Selection among crystals of space group I4/mmm that contain nitrogen by maximum zone-centre phonon frequency without LO shift

The aim is to identify which of 12 crystals of space group I4/mmm that contain nitrogen has a maximum zone-centre phonon frequency without LO shift of 442.4 cm⁻¹, within 5.0 cm⁻¹. The maximum zone-centre phonon frequency without LO shift is calculated for one candidate at a time, using MACE-MPA-0 in MACE.

For all candidates, the mean nearest-neighbour distance has already been calculated. The values are collected below.

```
candidate	mean nearest-neighbour distance (Å)
HfW2CN2	2.1678
Ti5C2N3	2.1081
Hf2CrCN2	2.1678
Hf2Mo3N5	2.1661
Nb2CrN3	2.1103
HfMo3N4	2.2020
Ti3Nb2N5	2.1128
HfV3N4	2.0856
Zr3RuN4	2.2332
HfTi2N3	2.0978
Nb4VN5	2.1395
Zr5C2N3	2.2932
```

Among crystals of space group I4/mmm that contain nitrogen, a larger mean nearest-neighbour distance has mostly been found together with a lower maximum zone-centre phonon frequency without LO shift in earlier results, and the search is directed accordingly.

For Zr3RuN4, the first crystal considered, the calculation gives 356.5 cm⁻¹.

Since the result falls short of the target, the next candidate should have a smaller mean nearest-neighbour distance. Hf2Mo3N5, at 2.1661 Å, is selected and yields 580.3 cm⁻¹.

From the last two results, a linear estimate indicates a mean nearest-neighbour distance of approximately 2.2074 Å. The next candidate is therefore HfMo3N4 (2.2020 Å), with the result 443.7 cm⁻¹.

This crystal meets the criterion, and no further candidates need to be examined.